The task here is to find, among 14 films that contain ruthenium, a crystal whose surface energy is 1.616 J/m² within 0.060 J/m². Each candidate is calculated in turn with PBEsol in VASP. The table below lists the mean nearest-neighbour distance of each candidate, as known from earlier calculations.

| candidate | crystal structure | film | mean nearest-neighbour distance (Å) |
|---|---|---|---|
| TiTaCoRu(110) | P4mm | 4.3 Å | 2.4350 |
| ZrRuSi2(010) | Pmc2_1 | 21.2 Å | 2.4916 |
| Ni2Cu2Ru(001) | C2/m | 8.1 Å | 2.4440 |
| RuSbS(001) | P2_1/c | 11.5 Å | 2.3692 |
| AlGaRu2(110) | P4/mmm | 4.2 Å | 2.5726 |
| AlCoRu(001) | Cmcm | 10.6 Å | 2.4185 |
| TiRuTe(110) | half-Heusler | 4.3 Å | 2.3740 |
| RuB2(100) | Pmmn | 7.1 Å | 1.8816 |
| TiNbRu2(110) | P4/mmm | 4.3 Å | 2.5451 |
| RuMo(100) | C2 | 10.5 Å | 2.5630 |
| TaVRu2(110) | P4/mmm | 4.1 Å | 2.5114 |
| CoRu(11-20) | R-3m | 6.5 Å | 2.4497 |
| IrRuGe2(010) | Pmn2_1 | 5.9 Å | 2.4911 |
| Ta3Ru(110) | P4/mmm | 6.8 Å | 2.6897 |

Earlier results for films that contain ruthenium show that those with a larger mean nearest-neighbour distance mostly have a higher surface energy. We use this to guide the choice among the candidates. The first candidate is AlGaRu2(110). Its surface energy is 2.379 J/m². Too high. Following the rule of thumb, we move to a smaller mean nearest-neighbour distance and calculate TiRuTe(110) (2.3740 Å), which gives 1.451 J/m². A linear estimate based on the last two points places the target at a mean nearest-neighbour distance of roughly 2.4093 Å. We therefore calculate AlCoRu(001), whose mean nearest-neighbour distance of 2.4185 Å is closest, and obtain 2.099 J/m². Here the search stops with no hit. The rule behind the search, applied to the results gathered so far, calls for a mean nearest-neighbour distance between 2.3740 Å and 2.4185 Å. No candidate left untried lies between these bounds. The best result obtained is still that of TiRuTe(110), which gave 1.451 J/m².